### Finding a target Debye temperature among crystals of space group Cm

Among 12 crystals of space group Cm, I searched for the one whose Debye temperature is 206.78 K, with a tolerance of 10.00 K. I calculated the Debye temperature for each candidate in turn using r2SCAN in the unnamed code.

I started from earlier calculations of the mean nearest-neighbour distance, which I collected for all candidates in this table:

| candidate | mean nearest-neighbour distance (Å) |
|---|---|
| Si7Ge4Pb | 2.395 |
| CuAgSi4P6 | 2.250 |
| Al4SbAsP2 | 2.421 |
| Cu2HgGeTeSeS2 | 2.385 |
| Al2GaCd3Bi3Te3 | 2.734 |
| Cu2HgSnTeSeS2 | 2.424 |
| ZnHg2Te2S | 2.525 |
| ZnHgSe2 | 2.512 |
| CdCu2PbTeS3 | 2.406 |
| Sc3AlGaInN6 | 2.158 |
| In3Ag3Te5Se | 2.893 |
| Cu2HgSiTeSeS2 | 2.316 |

My choice was guided by a trend in earlier results for crystals of space group Cm: those with a larger mean nearest-neighbour distance mostly have a lower Debye temperature.

I started with Cu2HgGeTeSeS2, which gave 234.18 K.

This was too high, so I chose a crystal with a larger mean nearest-neighbour distance next: Cu2HgSnTeSeS2, whose mean nearest-neighbour distance is 2.424 Å. It gave 216.73 K.

I reached the target with Cu2HgSnTeSeS2 at 216.73 K, after two runs.